Which pressure brings the mean nearest-neighbour distance of GaAs (zinc blende) to a set value

For GaAs (zinc blende), the mean nearest-neighbour distance is to be brought to 2.4921 Å, within 0.0010 Å, by choosing the pressure. Calculations with PBE in CP2K at different settings settle the question. Here the available settings are 0, 0.5, 1, 1.5 and 2 GPa, and results exist for no others.

At 0 GPa, the first run gives a value of 2.4979 Å. As the value we have is too high, we use the fact that pressure usually brings the atoms closer together to decide where to go next. This points to 1 GPa, for which the calculation gives 2.4852 Å. Taking the last two runs as points on a straight line puts the target at roughly 0.46 GPa. Running at 0.5 GPa, as near to that as the settings allow, gives 2.4916 Å. This is within the tolerance, so the search ends here after three runs.